At which shear strain between [100] and [010] does the mean nearest-neighbour distance of FeCoB2 (P2_1/m) reach 1.952 Å, within 0.001 Å? I ran MACE-MPA-0 calculations in MACE 0.3.16 to find out. For this check, the available settings are 0, +1.2, +2.4 and +3.6 %, so the answer has to come from one of those.

Starting point 0 %, result 1.959 Å.

First run: an extreme setting, and the value is too high. There is nothing further out in that direction, so the search moves the other way. +1.2 % gives 1.955 Å.

A linear estimate gives about +2.1 %. The closest available setting is +2.4 %, with 1.951 Å.

That is within the tolerance, so the search stops here.